At which biaxial strain in the (001) plane would the volume per atom of SiSn3O8 (Immm) come to 11.385 Å³, within 0.020 Å³? We answered this with MACE-MPA-0 runs in MACE 0.3.16. Runs were possible only at 0, +0.75, +1.5 and +2.25 %.

The first run, at +1.5 %, gave 11.637 Å³.

Because stretching a crystal usually gives it more volume, and the value so far was too high, we moved to 0 %. It gave 11.379 Å³. This met the target of 11.385 Å³ within the tolerance after two runs in total.